I ask which of 13 crystals of four elements has a formation energy of -1.682 eV/atom, within 0.100 eV/atom, and calculate the formation energy for one candidate at a time with PBE in VASP. Known beforehand is the mean atomic mass of each candidate. It is listed here.

```
candidate,structure,mean atomic mass (u)
TaAlN2O,Cc,50
ScCo3Rh3Ge4,P-6m2,75
Si2SnCO8,C2,26
LuTiAl2O6,P4/mmm,37
GaIn2Sb2P,C2/m,96
TaNbAsP,Cm,95
Sm2Y2ZrFe25,Cmmm,66
Ba2NaTa3O10,P4/mmm,63
Zr2TiNbSi4,Pmmm,54
Hf2VWO8,C2/m,60
Tm2Fe12Co2Ru3,R-3m,75
Sr2TiOsS6,I4/m,61
Zr2SiGeO8,Cmm2,34
```

The choice is guided by a trend seen earlier for crystals of four elements. Where the mean atomic mass is higher, the formation energy is mostly higher as well. For Si2SnCO8, the first candidate, the result is -1.901 eV/atom. To bring the value up I take Zr2SiGeO8, whose mean atomic mass of 34 u is higher. It yields -2.643 eV/atom. Contrary to the rule of thumb, Zr2SiGeO8 lands further from the target. The mean atomic mass evidently does not decide everything, and the search goes on. Since the result lies below the target, I choose a candidate with a higher mean atomic mass. It is Zr2TiNbSi4 (54 u), and the result is -0.482 eV/atom. Drawing a straight line through the two latest results, I expect the target at a mean atomic mass of roughly 43 u. Among those left, LuTiAl2O6, at 37 u, is nearest, and I obtain -2.695 eV/atom. A straight line through the last two results puts the target at a mean atomic mass of about 45 u. Of the candidates left, TaAlN2O comes nearest with 50 u, and it gives -1.629 eV/atom. This crystal fits -1.682 eV/atom, and it ends the search after five runs.